This section finds the biaxial strain in its plane that gives Ta4MoS10 (single layer) a work function of 6.223 eV, within 0.004 eV. All runs used LDA as implemented in GPAW. Structural relaxation had been done with PBE before these calculations. Only 0, +0.8, +1.6 and +3.2 % are available as settings for the runs.

At 0 %, the result is 6.175 eV. The first run, at one end of the range of settings, gave a value below the target. All remaining settings lay on one side of it. We therefore ran +1.6 % next, which gave 6.220 eV. The result is close enough to 6.223 eV, so no further runs were needed.